Calculations with MACE-MPA-0 in MACE 0.3.16 are used to find the share of Ge replaced by Si at which NiPd3Pt2Ge3 (Pm) has a density of 11.686 g/cm³, within 0.050 g/cm³. No settings other than 0, 33.3, 66.7 and 100 % can be used for runs.

A value of 12.108 g/cm³ results from the initial run at 0 %. The first run was made at one end of the available settings, and its value was too high. Only settings on one side remain, so 33.3 % was run next. It gave 11.793 g/cm³. The direction of the last step was correct, though not sufficient. At 66.7 %, further along, 11.545 g/cm³ is obtained. 11.686 g/cm³ is bracketed by the results for 33.3 % and 66.7 %, two neighbouring settings, but neither result is within the tolerance, so no setting is found. The nearest result, 11.793 g/cm³, was obtained for 33.3 %. Interpolation along a straight line between the two gives about 48 %.

The runs described above are collected in the following table in chronological order.

```
share replaced (%)  density (g/cm³)
0                            12.108
33.3                         11.793
66.7                         11.545
```